The task is to find, among 12 crystals that contain gallium, one whose volume per atom is 30.64 Å³ within 0.50 Å³. Candidates are calculated one by one with SevenNet-0, using SevenNet 0.13.0.

As a guide, the known mean atomic mass of each candidate is collected in the table that follows.

| candidate | structure | mean atomic mass (u) |
|---|---|---|
| Ti4Ga2CN | P-3m1 | 44.6 |
| Sc2Al2GaP5 | Imm2 | 36.8 |
| Lu2AlGaO6 | Cm | 54.3 |
| AlGa4As4P | R3m | 63.7 |
| ScGaB2N4 | P-42m | 24.0 |
| Al3GaAs3N | Cm | 48.7 |
| Y3ScGa2N6 | C2/m | 44.6 |
| Ga2BAs3 | P3m1 | 62.5 |
| HfZn3Al2Ga | C2/m | 71.2 |
| GaInTeS2 | Imm2 | 75.3 |
| GaInAsP | Pmm2 | 72.6 |
| SrCaTaGaO6 | I-4 | 47.4 |

Among crystals that contain gallium, a higher mean atomic mass has mostly gone together with a larger volume per atom in earlier results, and the search makes use of this.

A first calculation, for Y3ScGa2N6, yields a volume per atom of 12.70 Å³.

With the last value too low, GaInAsP is taken next, as its mean atomic mass (72.6 u) is higher. The calculation yields 24.84 Å³.

The result lies below the target. The next candidate therefore has a higher mean atomic mass, namely GaInTeS2 at 75.3 u, and gives 30.56 Å³.

This crystal is the one sought, and the search ends after three runs.